# Screening crystals of space group Cm for a chosen Debye temperature

In this example we search 13 crystals of space group Cm for a Debye temperature of 104 K, allowing 10 K, and we calculate the Debye temperature of one candidate at a time with MACE-MPA-0 in MACE.

Each candidate's volume per atom is already available from earlier calculations, and the table below sets these values out.

| candidate | volume per atom (Å³) |
|---|---|
| Co7PtSiGe7 | 13.53 |
| CdCu2SnSe3S | 24.40 |
| NbAl2SbO8 | 12.23 |
| GaBi2SbTe6 | 33.90 |
| Cu2GeSe3 | 22.39 |
| AlGa2In2Sb2As3 | 28.24 |
| Mg4ZnHg3Te6Se2 | 33.17 |
| Al3In2As3P2 | 24.44 |
| GaInBiAs | 31.34 |
| Mg4Zn3HgTe6Se2 | 31.29 |
| AlIn3SbAsP2 | 27.83 |
| MnZn5O6 | 12.70 |
| Y2TaSbO8 | 13.52 |

For crystals of space group Cm, earlier results suggest that the volume per atom and the Debye temperature tend to move in opposite directions: a larger volume per atom mostly comes with a lower Debye temperature. This helps us choose among the candidates.

The first candidate is Mg4Zn3HgTe6Se2, and the calculation gives a Debye temperature of 192 K. As the last result is too high, we pick GaBi2SbTe6, whose volume per atom of 33.90 Å³ is larger, and find 108 K. Since this is within the tolerance of the target, this crystal is the one we were looking for.